Calculations with PW91 in SIESTA were used to locate the pressure at which the lattice parameter a of SrCd3F8 (Pm-3m) came to 5.4680 Å, within 0.0070 Å. Only the settings 0, 2, 4, 6 and 8 GPa were available for the calculations.

A first calculation was performed at 0 GPa and yielded 5.5693 Å.

Because pressure usually shortens the lattice parameters and the last result was too high, the search proceeded to 2 GPa. This run gave 5.5329 Å.

A linear estimate from the last two runs placed the target near 5.6 GPa. The run at 6 GPa, the closest available setting, yielded 5.4669 Å.

This value fell within the tolerance, so the search was concluded after three runs.